Which strain along [11-20] under uniaxial stress gives AlCu7Ag8 (P3m1) a transverse strain of 0.433 %, within 0.050 %? Runs with PBE in VASP 6.6.1 are carried out until this is settled. The setup permits calculations at -1.5, -0.75, +0.75 and +1.5 %, and no other values can be chosen.

We begin at -0.75 % and obtain 0.281 %. Because the current value is too low and a crystal that is stretched in one direction usually shrinks across it, the setting is moved accordingly. The run at -1.5 % gives 0.547 %. The settings -1.5 % and -0.75 % are neighbours, and the target of 0.433 % lies between their results, but neither result is within the tolerance. The closer of the two is -1.5 %, with 0.547 %. A straight line between the two results reaches the target at about -1.18 %.